Which biaxial strain in the (110) plane brings the density of Ca2Ni2O5 (P4/mmm) to 4.38 g/cm³, within 0.01 g/cm³? Calculations with r2SCAN, carried out in VASP 6.6.1, settle this. The available runs are limited to 0, +1.2, +2.4 and +3.6 %.

The search starts at 0 %, where the value is 4.61 g/cm³. The value so far is too high. It is known that stretching a crystal usually lowers its density. The next setting is therefore +2.4 %, on the side this points to. It gives 4.46 g/cm³.

A linear estimate from the last two runs puts the target near +3.7 %. We run at +3.6 %, the closest available setting, and obtain 4.38 g/cm³. This value is close enough to the target of 4.38 g/cm³. No further run is needed.